## Finding the share of S replaced by Se that gives PbS (rock salt) a chosen volume per atom

At which share of S replaced by Se does the volume per atom of PbS (rock salt) reach 26.69 Å³, within 0.20 Å³? We answer this with WC calculations in SIESTA 5.4.2. We can run the calculation only at 0, 25, 50, 75 and 100 %.

We begin at 75 % and obtain 28.37 Å³. Too high a value and only one run leave the direction open. A second calculation at 50 % returns 27.69 Å³. Still short of the target after a step in the right direction, we go on to 0 % and obtain 26.22 Å³. A linear estimate from the last two runs places the target near 16 %. We run at 25 %, the closest available setting, and obtain 26.97 Å³. The search ends without a setting inside the tolerance. The results for 0 % and 25 %, which are adjacent, bracket the target 26.69 Å³. Of these, 25 % comes closest and gives 26.97 Å³. Interpolating linearly between them yields about 16 % for the target.